### Which of the crystals that contain selenium meets a target elastic constant C13

To find an elastic constant C13 of 22.9 GPa, within 0.6 GPa, among 11 crystals that contain selenium, we evaluate the candidates one at a time with PBE+D3(BJ) in VASP.

Earlier calculations supply the mean nearest-neighbour distance for all candidates, and the table below lists them.

| candidate | mean nearest-neighbour distance (Å) |
|---|---|
| Ti2Te3Se (P3m1) | 2.70 |
| InSe (P-6m2) | 2.66 |
| Mg2SiSe6S (R3) | 2.33 |
| Zr3SeS5 (P3m1) | 2.57 |
| ZrTiSe4 (P-3m1) | 2.62 |
| HfSnSe4 (P-3m1) | 2.70 |
| Hf3SeS5 (R3) | 2.55 |
| GaSe (P6_3mc) | 2.46 |
| In4SeS3 (P3m1) | 2.57 |
| Al4TeSe2S (P3m1) | 2.47 |
| HfSiSe (P4/nmm) | 2.66 |

Earlier results for crystals that contain selenium show that those with a larger mean nearest-neighbour distance mostly have a higher elastic constant C13, and this guides the choice of the next candidate.

The first candidate is Zr3SeS5, and its elastic constant C13 is 9.2 GPa. The result falls short of the target. We turn to a crystal with a larger mean nearest-neighbour distance, InSe with 2.66 Å, and obtain 13.2 GPa. That is too low, so the next candidate has a larger mean nearest-neighbour distance: Ti2Te3Se, at 2.70 Å. It gives 23.2 GPa. This meets the target of 22.9 GPa, so this crystal is the one sought.